For ZrTi3O8 (Pm), what biaxial strain in the (001) plane gives a minimum direct gap of 3.620 eV within 0.006 eV? Calculations with r2SCAN, done in the unnamed code, will tell us. The calculations can only be run at the following settings: -2.4, -1.6, -0.8 and 0 %.

We begin at -0.8 % and obtain 3.671 eV. This is too high, and a single run does not tell us which way to go. So we make a second run, at 0 %, which gives 3.623 eV. The value is within the tolerance, which completes the search after two runs.